Suppose we need the minimum direct gap of ZnCdSeS (P3m1) to be 0.20 eV, to within 0.01 eV. At which biaxial strain in the (0001) plane does that happen? Calculations with PBEsol in VASP 6.6.1 can tell us. Keep in mind that runs can only be done at the following settings: -3, -2, -1 and 0 %.

Starting at -1 %, the result is 0.40 eV. This value is above the target, and one point alone does not show the direction to move. A second run at 0 % gives 0.47 eV.

Next, we draw a straight line through the last two points. It meets the target near -3.9 %, so we run at -3 %, the closest setting, and get 0.20 eV. We are now within the tolerance, which ends the search after three runs.